The task is to find the share of Hf replaced by Zr at which the lattice parameter b of Hf2N2O (Cm) reaches 3.2402 Å, within 0.0030 Å. We answer it with PBEsol calculations in VASP. Calculations are available only at 0, 16.7, 50, 83.3 and 100 %, so the answer has to be chosen from among these settings.

At 83.3 %, the first run gives a value of 3.2915 Å. The value is above the target, but one run alone does not show the direction, so we try 50 % next and obtain 3.2659 Å. Drawing a straight line through the last two results, we expect the target near 17 %. We therefore run at 16.7 %, the closest available setting, and obtain 3.2489 Å. The last step went the right way but not far enough, so the next run is at 0 %, further on. It gives 3.2410 Å. This meets the target of 3.2402 Å within the tolerance, which ends the search.